Which biaxial strain in the (10-10) plane gives SiGe (P-6m2) a density of 3.886 g/cm³, within 0.009 g/cm³? We address this with r2SCAN calculations in VASP 6.6.1. Calculations are available only at -1.5, -0.75, 0, +0.75 and +1.5 %.

At 0 %, the first calculation yields 3.928 g/cm³. The result to date is too high. The next step follows from the fact that stretching a crystal usually lowers its density. Setting +1.5 % gives 3.836 g/cm³. A straight line through the last two runs reaches the target near +0.68 %. The nearest available setting is +0.75 %. It gives 3.883 g/cm³. It matches 3.886 g/cm³ within the tolerance. The search ends after three runs.